We have 9 crystals that contain hafnium and want one whose formation energy is -1.59 eV/atom, give or take 0.10 eV/atom. We calculate the formation energy for one candidate after another with PBE in CP2K 2026.2. We start with what we have, the mean atomic mass of every candidate:

```
candidate,structure,mean atomic mass (u)
HfNbMo2C2,P3m1,81.22
ZrHf2GeO8,Amm2,54.07
HfGeSn2O8,P2/m,51.38
HfTiTa2N4,Pmm2,80.54
SrCaHfBiO6,F-43m,61.12
Sr2ZrHfO6,P4/mbm,54.09
ZrHf2N4,Pm,72.03
Hf3CN2,P-3m1,95.92
HfTa2W3C6,Pm,97.00
```

We lean on a trend from earlier results. In crystals that contain hafnium, the ones with a higher mean atomic mass mostly show a higher formation energy, and that tells us where to look.

1. We start with Sr2ZrHfO6, and its formation energy comes out at -3.37 eV/atom.
2. That lands too low. We choose HfNbMo2C2, which has a higher mean atomic mass of 81.22 u, and get -0.42 eV/atom.
3. A straight line through the last two results puts the target at a mean atomic mass of about 70.46 u. Of the crystals left, ZrHf2N4 comes nearest, at 72.03 u, and gives -1.60 eV/atom.

This crystal meets -1.59 eV/atom, and we need to look no further.